This part of the data set asks at which share of Ir replaced by Co the density of Ir (fcc) reaches 22.90 g/cm³, within 0.70 g/cm³. The answer comes from calculations with PBEsol in VASP. Within this data set, results can only be looked up at 0, 25, 50, 75 and 100 %.

Starting at 75 %, the calculation gives 13.70 g/cm³.

The value is below the target, and a single run does not show the direction to take. A second run at 100 % gives 9.42 g/cm³.

A linear estimate from the last two runs gives about 21 %. The next run is therefore at 25 %, the nearest available setting, and the result is 20.03 g/cm³.

A straight line through the last two runs reaches the target at about 5 %. The nearest available setting is 0 %, which gives 22.67 g/cm³.

This is within the tolerance, and the search ends after four runs.

Below, the runs described in this section are gathered in one table, kept in the order in which they were made.

```json
[
  {"share replaced (%)": 75, "density (g/cm³)": 13.70},
  {"share replaced (%)": 100, "density (g/cm³)": 9.42},
  {"share replaced (%)": 25, "density (g/cm³)": 20.03},
  {"share replaced (%)": 0, "density (g/cm³)": 22.67}
]
```